Which strain along [1-100] under uniaxial stress gives WSe2 (P6_3/mmc) a uniaxial stress of −1.661 GPa, within 0.300 GPa? Runs with MACE-MPA-0+D3(BJ) in MACE 0.3.16 are carried out until this is settled. Each run must use one of the following settings: -1.6, -0.8, +0.8 and +1.6 %.

The run at +0.8 % serves as a starting point and gives 1.433 GPa. Because the current value is too high and more stretching needs more tensile stress, the setting is moved accordingly. The run at −1.6 % gives −3.173 GPa. According to a straight line through the last two points, the target lies at roughly −0.81 %. At −0.8 %, the nearest available setting, the value is −1.536 GPa. The result falls within the tolerance, and the search stops after three runs.